# Setting the c-axis lattice thermal conductivity at 300 K of AlCuO2 (R-3m) through the strain along [11-20] under uniaxial stress

The strain along [11-20] under uniaxial stress is sought at which the c-axis lattice thermal conductivity at 300 K of AlCuO2 (R-3m) reaches 54.2 W/(m K), within 0.2 W/(m K). This is answered by calculations with PET-OMAD-S in UPET. Runs are possible only at -0.75, 0, +0.75 and +1.5 %.

The starting point is 0 %. There, 53.5 W/(m K) is found. This is too low. From one run, the direction is not known. So a second run is made at +0.75 %. It gives 51.0 W/(m K). The wrong way was taken. The search turns back, to -0.75 %. There, 54.2 W/(m K) is found. The target of 54.2 W/(m K) is therefore reached within the tolerance. The search stops here.

The following table shows all runs described so far. Earlier runs are placed first.

| strain (%) | c-axis lattice thermal conductivity at 300 K (W/(m K)) |
|---|---|
| 0 | 53.5 |
| 0.75 | 51.0 |
| -0.75 | 54.2 |